Crystals of space group R3 with a specified elastic constant C11

Problem: which of 14 crystals of space group R3 has an elastic constant C11 of 316.5 GPa within 2.0 GPa? The elastic constant C11 is calculated one candidate at a time with rigid-ion Morse in LAMMPS 22 Jul 2025.

The mean nearest-neighbour distance of each candidate is known from earlier calculations and is listed below.

```
candidate       mean nearest-neighbour distance (Å)
Ti2AlCuO6                                    1.8876
BaTiFe2O6                                    1.9896
Zr2FeCuO6                                    2.0112
CrCuSn2O6                                    1.9918
LiAlSn2O6                                    1.9667
Ti2MnZnO6                                    1.9362
Mg2ZrTiO6                                    1.9881
Mg2ZrSiO6                                    1.9051
Ti2CoNiO6                                    1.9268
ZrMn2GeO6                                    1.9679
SrTiFe2O6                                    1.9715
MgTi2NiO6                                    1.9267
Mg2Zn2Ge3SnO12                               1.9057
Mg2TiSnO6                                    1.9757
```

Earlier results for crystals of space group R3 show that those with a larger mean nearest-neighbour distance mostly have a lower elastic constant C11. This guides the choice of the next candidate.

1. Calculation begins with CrCuSn2O6, which gives 292.2 GPa.
2. The value is below the target, which calls for a smaller mean nearest-neighbour distance. LiAlSn2O6, at 1.9667 Å, gives 315.1 GPa.

This crystal is the one sought, and the search ends after two runs.